The aim is an in-plane stress of -11.43 GPa for GeSiC2 (P-4m2), within 1.00 GPa, and the biaxial strain in the (100) plane needed for it is determined by calculation (PBEsol, Quantum ESPRESSO). Only the settings -2, -1, +1 and +2 % are available for the runs.

A first run was made at +1 %, giving 4.93 GPa. The result so far is too high. Given that more stretching needs more tensile stress, the appropriate next setting is -1 %, and the value obtained with it is -5.22 GPa. According to a straight line through the last two points, the target lies at about -2.2 %. A run at the nearest setting, -2 %, yielded -10.75 GPa. The result lies within the tolerance of the target, and no further runs are made. In total, three runs were required.